**MgNb2O6 (P4_2/mnm): adjusting biaxial strain in the (001) plane to reach a prescribed density**

Calculations with PBEsol, performed in VASP, are used to determine the biaxial strain in the (001) plane at which the density of MgNb2O6 (P4_2/mnm) equals 5.05 g/cm³ to within 0.01 g/cm³. Within this study, a crystal can be evaluated at -1.5, -1, -0.5 and 0 % only.

The first run, at 0 %, gives 4.98 g/cm³. So far the value is too low. It is known that stretching a crystal usually lowers its density. The search therefore moves to -0.5 %, and the result is 5.02 g/cm³. The last two results, joined by a straight line, point to about -0.88 %. Calculation at the nearest available setting, -1 %, returns 5.05 g/cm³. With this result inside the tolerance, the search is complete after three runs.